AlAg (WC type): setting the maximum zone-centre phonon frequency without LO shift by changing the strain along [0001] under uniaxial stress

For AlAg (WC type), the strain along [0001] under uniaxial stress is changed until the maximum zone-centre phonon frequency without LO shift is 232.18 cm⁻¹, within 0.80 cm⁻¹. All runs are done with PBE in VASP 6.6.1. Only the values 0, +0.8, +1.6 and +2.4 % can be sampled in the calculations.

A first run at 0 % yields 248.60 cm⁻¹. Run one used the outermost setting, and the value came out too high. The remaining settings are all on one side. The search moved to +1.6 %. This run gave 237.93 cm⁻¹. From a straight line through the last two points, the target lies at about +2.46 %. The run at +2.4 % gives 232.57 cm⁻¹. This result lies close enough to the target of 232.18 cm⁻¹. The search stops after three runs.

Below is the full list of runs, in the order in which they were made.

```json
[
  {"strain (%)": 0, "max. phonon at Γ, no LO shift (cm⁻¹)": 248.60},
  {"strain (%)": 1.6, "max. phonon at Γ, no LO shift (cm⁻¹)": 237.93},
  {"strain (%)": 2.4, "max. phonon at Γ, no LO shift (cm⁻¹)": 232.57}
]
```